The task is to find the share of In replaced by Al at which the formation energy of GaIn3O6 (R3) reaches -1.88 eV/atom, within 0.06 eV/atom. Calculations with PBE in CP2K answer this. Calculations are available only at 0, 33.3, 66.7 and 100 %.

The starting point is 100 %. There the value is -2.69 eV/atom. A value that is too low came from the first run. That run used a setting at the end of the range. The remaining candidates all lie on one side. 66.7 % comes next. The result is -2.27 eV/atom.

A linear estimate from the last two runs puts the target near 36 %. The closest setting that can be used is 33.3 %. The run there gives -1.90 eV/atom. The tolerance is met. The search took three runs in total.

All runs are collected in the following table. They appear in the order in which they were carried out.

<table>
<tr><th>share replaced (%)</th><th>formation energy (eV/atom)</th></tr>
<tr><td>100</td><td>-2.69</td></tr>
<tr><td>66.7</td><td>-2.27</td></tr>
<tr><td>33.3</td><td>-1.90</td></tr>
</table>